Which of 9 crystals that contain calcium has a Young's modulus of 44.94 GPa, within 3.00 GPa? The Young's modulus is calculated for one candidate at a time, with PET-OMat-S in UPET 0.3.1. Earlier calculations give the volume per atom of each candidate. The table lists them.

| candidate | volume per atom (Å³) |
|---|---|
| SrCa (Pmma) | 48.3 |
| CaRu4Sb12 (Im-3) | 24.4 |
| Ca3SeS2 (P-6m2) | 24.6 |
| Na3CaYTe4 (P-43m) | 38.9 |
| Sr4Ca4GeSn3 (Pm) | 34.3 |
| Ca3SiGe5 (R3) | 23.3 |
| SrCa3LiGaAs4 (Cm) | 25.4 |
| Ca2TiNiO6 (P4/mmm) | 11.1 |
| Na2CaIN (P4/mmm) | 23.4 |

The choice is guided by earlier results. In crystals that contain calcium, a larger volume per atom mostly comes with a lower Young's modulus. The search begins with SrCa. It gives 15.07 GPa. The value is below the target. Next is Na3CaYTe4, with a smaller volume per atom of 38.9 Å³. It gives 17.13 GPa. That is too low. So a crystal with a smaller volume per atom comes next: SrCa3LiGaAs4, whose volume per atom is 25.4 Å³. It gives 61.92 GPa. By a straight line through the last two points, the target needs a volume per atom near 30.5 Å³. Sr4Ca4GeSn3 is closest, at 34.3 Å³, and gives 44.28 GPa. Close enough. This is the crystal with a result near 44.94 GPa, and no more candidates are needed.